For GeSnSb4Te8 (single layer), we look for the share of Te replaced by Se at which the mean nearest-neighbour distance comes to 2.8254 Å, allowing 0.0090 Å either way. We use PBEsol in GPAW for each calculation. We can only run the calculations at the following settings: 0, 25, 50, 75 and 100 %. Values in between are not available.

Our first run is at 100 %. It gives 2.7884 Å. Here is what we know so far: the first run used the end of the range, and its value is too low. The remaining settings all lie on one side of it. Trying 50 % next, we get 2.8479 Å. A straight line through the last two runs reaches the target at about 69 %. The nearest setting available is 75 %, and it gives 2.8251 Å. This result is within the tolerance, and we are done after three runs.